**Finding the thickness of a film with (10-10) faces that gives Hf (hcp) a chosen density of states near the Fermi level**

Here we search for one setting. What thickness of a film with (10-10) faces brings the density of states near the Fermi level of Hf (hcp) to 1.17 states/eV per atom? We accept any result within 0.01 states/eV per atom. The runs use GPAW with PBEsol. The answer must come from the settings we can actually run. Those are 5.5, 8.2, 10.9 and 13.7 Å, and only those.

Our starting point is 5.5 Å. There the value is 1.46 states/eV per atom.

We started at the extreme setting. The value was too high. So we can only move in one direction, and 10.9 Å comes next. It gives 1.26 states/eV per atom.

We are closer, yet not there. Going further, to 13.7 Å, we get 1.17 states/eV per atom.

That meets the tolerance. No further runs are needed.